# Searching crystals that contain tungsten for a target volume per atom

To find a crystal with a volume per atom of 20.5 Å³ (tolerance 0.4 Å³) among 10 crystals that contain tungsten, we calculated candidates individually with rev-vdW-DF2 in VASP.

Known values of the mean atomic mass for all candidates are given in the following table.

```
candidate    structure  mean atomic mass (u)
NbW3S8            Imm2                  75.1
WSnTe3Se          P3m1                 127.4
WSe3            P6/mmm                 105.2
WMoSe4              Pm                  99.3
W2Sn2Te5Se3       P3m1                 123.3
NbW3Te8          P-6m2                 138.8
WMo3O8            Pmm2                  50.0
WPbSe2S2          P2/m                 102.2
WMo2SnS8         P-6m2                  62.6
TaWTeSe3          P3m1                 121.6
```

Earlier results for crystals that contain tungsten show that those with a higher mean atomic mass mostly have a larger volume per atom, and this trend guided the choice of candidates. The first candidate, WPbSe2S2, gives a volume per atom of 23.0 Å³. With the value above the target, we turned to WMoSe4, whose mean atomic mass is lower at 99.3 u, giving 20.6 Å³. This crystal is therefore the one sought, and the search ended after two runs.